The aim is to find the pressure at which Be2C (antifluorite) has a lattice parameter a of 4.252 Å, within 0.006 Å. The lattice parameter a is calculated with PET-OMAD-S in UPET 0.3.1. Runs are possible only at the following settings: 0, 5, 10, 15 and 20 GPa.

The first run, at 0 GPa, gives 4.315 Å.
So far the result is too high. It is known that pressure usually shortens the lattice parameters. The next setting is therefore 5 GPa, and it yields 4.280 Å.
The last two runs define a straight line that meets the target at about 9.0 GPa. At 10 GPa, the nearest setting available, the result is 4.248 Å.
With this result inside the tolerance of the target, the search is complete.